We look for the pressure at which the shortest interatomic distance of HfS2 (CdI2 type) reaches 2.491 Å within 0.003 Å, and answer this with PBE+D3(BJ) calculations in the unnamed code. Only the settings -1, 0, 0.3, 0.7, 1.5, 3, 5, 7.5 and 10 GPa are open to calculation.

We start at 0 GPa and obtain 2.541 Å. So far the result is too high, and pressure usually brings the atoms closer together. The search therefore continues with 0.7 GPa and obtains 2.536 Å. Drawing a straight line through the last two results, we expect the target at about 7.00 GPa. The nearest setting, 7.5 GPa, yields 2.501 Å. A straight line through the two latest results crosses the target near 9.44 GPa. We therefore calculate at 10 GPa, the nearest setting, and get 2.491 Å. The value falls within the tolerance, and the search concludes here.